Which of 10 crystals that contain arsenic has a formation energy of -0.251 eV/atom, within 0.020 eV/atom? We calculated the formation energy with PBE+D3 in VASP, one candidate at a time. For each candidate, the table gives the known mean atomic mass.

```json
[
  {"candidate": "CaLiGaAs2", "structure": "P3m1", "mean atomic mass (u)": 53.3},
  {"candidate": "CdSnAsP", "structure": "I2_12_12_1", "mean atomic mass (u)": 84.3},
  {"candidate": "LiAsSe2", "structure": "Cc", "mean atomic mass (u)": 60.0},
  {"candidate": "Al2AsP", "structure": "R3m", "mean atomic mass (u)": 40.0},
  {"candidate": "AlIn2SbAs2", "structure": "Imm2", "mean atomic mass (u)": 88.0},
  {"candidate": "Al4As2S3", "structure": "P-6m2", "mean atomic mass (u)": 39.3},
  {"candidate": "Al4AsPS3", "structure": "P-6m2", "mean atomic mass (u)": 34.4},
  {"candidate": "GaIn3As4", "structure": "P-43m", "mean atomic mass (u)": 89.2},
  {"candidate": "In3SbAs2", "structure": "I-4m2", "mean atomic mass (u)": 102.7},
  {"candidate": "In5AsP4", "structure": "I-4", "mean atomic mass (u)": 77.3}
]
```

We guided the choice by a trend seen in earlier results for crystals that contain arsenic. Those with a higher mean atomic mass mostly show a higher formation energy. For LiAsSe2, the first candidate, the formation energy is -0.599 eV/atom. To raise the result, we chose GaIn3As4, whose mean atomic mass is higher (89.2 u). This gives -0.258 eV/atom. This is the crystal that was sought.